## Biaxial strain in the (11-20) plane as a means of adjusting the mean nearest-neighbour distance of BaSr2Ti3O9 (P-3m1)

The question was at which biaxial strain in the (11-20) plane the mean nearest-neighbour distance of BaSr2Ti3O9 (P-3m1) comes to 2.145 Å, within 0.001 Å. We answered it with SevenNet-0 calculations in SevenNet. The accessible settings are restricted to -1, 0, +1 and +2 %.

The first run, at +1 %, gave 2.152 Å. So far the result is too high. It is known that stretching a crystal usually moves its atoms apart. The search therefore moves to -1 %. There the value is 2.131 Å. The last two runs define a straight line that meets the target at roughly +0.3 %. The nearest setting we could use was 0 %, and it gave 2.145 Å. This lies within the tolerance of the target value. No further runs are needed.

The table that follows reports each run in the order of calculation.

| strain (%) | mean nearest-neighbour distance (Å) |
|---|---|
| 1 | 2.152 |
| -1 | 2.131 |
| 0 | 2.145 |